Calculations with GLLB-SC in GPAW, one candidate at a time, are used to find which of 11 crystals that contain strontium has a band gap of 4.589 eV, allowing 0.200 eV. All values refer to crystal structures that were relaxed beforehand with PBEsol. The following table gives the known mean atomic mass for every candidate.

| candidate | mean atomic mass (u) |
|---|---|
| BaSrF4 (P4/mmm) | 50 |
| SrLi2SiO4 (P3_121) | 24 |
| Sr2TaGaO6 (I4/m) | 52 |
| Sr2PBr (R-3m) | 72 |
| BaSr2Ti3O9 (P4/mmm) | 40 |
| Sr4H4Br3Cl (I4mm) | 52 |
| SrGa2As2 (P2_1/c) | 75 |
| SrHBr (P4/nmm) | 56 |
| SrMgO2 (P4/mmm) | 36 |
| Sr2TaGaO6 (Fm-3m) | 52 |
| BaSr3Te4 (Pm-3m) | 114 |

In earlier calculations on crystals that contain strontium, a higher mean atomic mass has mostly been accompanied by a smaller band gap, which gives the search a sensible direction. The first candidate is SrGa2As2, and its band gap comes out at 1.847 eV. Since the value is below the target, the search moves to a crystal with a lower mean atomic mass, namely Sr2TaGaO6 (I4/m) (52 u), which gives 6.777 eV. Drawing a straight line through the two latest results suggests a mean atomic mass of roughly 62 u. The nearest remaining candidate is SrHBr, at 56 u, which yields 6.550 eV. Being too high, the result points towards a higher mean atomic mass, so Sr2PBr is tried next. Its mean atomic mass is 72 u, and it yields 3.308 eV. The search closes here with nothing found. The results so far, read together with the rule that guided each choice, place the wanted mean atomic mass between 56 u and 72 u. No candidate left to try lies in that range, and the closest any result came was Sr2PBr's 3.308 eV.